Which pressure gives InF3 (R-3c) the wanted lattice parameter c

The target is a lattice parameter c of 14.4976 Å for InF3 (R-3c), within 0.0200 Å, and the setting to find is the pressure. The runs used PET-MAD-S 1.6 in UPET. We can only run the calculations at 0, 5, 10 and 15 GPa.

Run one, at 0 GPa: 14.7160 Å. The value so far is too high. Since pressure usually shortens the lattice parameters, the next run was 5 GPa, which gave 14.6807 Å. Right direction, too short a step. Going further, to 10 GPa, gives 14.5030 Å. This meets the target of 14.4976 Å within the tolerance, and the search stops after three runs.